This part searches for a value of the pressure that brings the lattice parameter c of Ni3Cu3Sn2 (Pm) to 5.2755 Å. Results within 0.0050 Å count as a match. The method is PBEsol, and the program is VASP. The calculations can only be done at 0, 2.5, 5 and 10 GPa.

I started at 0 GPa. This gives 5.3247 Å. So far the result is too high. Since pressure usually shortens the lattice parameters, the next setting should be 2.5 GPa. The run with 2.5 GPa gives 5.2979 Å. A straight line through the last two runs reaches the target at about 4.6 GPa. The nearest available setting is 5 GPa. It gives 5.2740 Å. The target of 5.2755 Å is met within the tolerance. The search took three runs.